The question is: what biaxial strain in the (111) plane brings the minimum direct gap of Si (diamond) to 2.35 eV, to within 0.05 eV? The calculations use PBE in Quantum ESPRESSO. The available settings are 0, +1.5, +3 and +4.5 %. Values between them cannot be run.

The first setting tried is +4.5 %, which gives 1.64 eV. The result of the first run, made at the edge of the range of settings, was below the target. This leaves settings on one side only. Of these, +3 % is run next, with the result 2.03 eV. The linear estimate from the last two runs is about +1.8 %. At +1.5 %, the nearest available setting, the result is 2.35 eV. No further runs are needed, because this value is within the tolerance. In total, the search took three runs.